## Matching a wanted effective hole mass within a set of crystals of space group P4/mmm

Which of 11 crystals of space group P4/mmm has an effective hole mass of 1.3 mₑ, within 0.1 mₑ? The effective hole mass is calculated for one candidate at a time, with AM05 in SIESTA. Earlier calculations report the minimum direct gap for all candidates. The values are collected in the following table.

```
candidate,minimum direct gap (eV)
BaSrH4,1.00
SnPb3Te4,0.37
ZrTiPb2O6,1.67
BaSr2Hf3O9,3.85
MgZnO2,2.80
Ba2ScTaO6,1.14
RbMg4As2P,1.45
CsPbIF2,1.98
BaSr2Zr3O9,3.44
YAlN2,0.42
CsMg4As2P,1.43
```

Among crystals of space group P4/mmm, a larger minimum direct gap mostly goes with a larger effective hole mass. This follows from earlier results and guides the search.

CsPbIF2 is the first candidate. It gives 0.3 mₑ. Since the value is too low, we move to a larger minimum direct gap. The candidate is BaSr2Zr3O9 (3.44 eV), which gives 1.3 mₑ. This is the crystal we were looking for. No more candidates are needed.